**Locating the pressure that gives LiCuO2 (C2/m) a chosen minimum optical phonon frequency**

Calculations with PBEsol, run in VASP, are used to find the pressure at which LiCuO2 (C2/m) has a minimum optical phonon frequency of 203.4 cm⁻¹ to within 5.0 cm⁻¹. Runs can be performed only at 0, 2.5, 5 and 10 GPa.

The search starts at 0 GPa, which gives 160.7 cm⁻¹. An extreme setting was tried first and gave too low a value. The remaining options all lie on one side, so 2.5 GPa comes next: 176.1 cm⁻¹. A straight line through the last two runs reaches the target at about 6.9 GPa. The nearest available setting is 5 GPa, which gives 189.1 cm⁻¹. By a linear estimate the target lies at about 7.8 GPa. The nearest setting is 10 GPa, and it returns 212.0 cm⁻¹. No available setting gives 203.4 cm⁻¹ within the tolerance. The neighbouring settings 5 GPa and 10 GPa bracket it, and 10 GPa is the closer, with 212.0 cm⁻¹. On a straight line between them, the target is reached at about 8.1 GPa.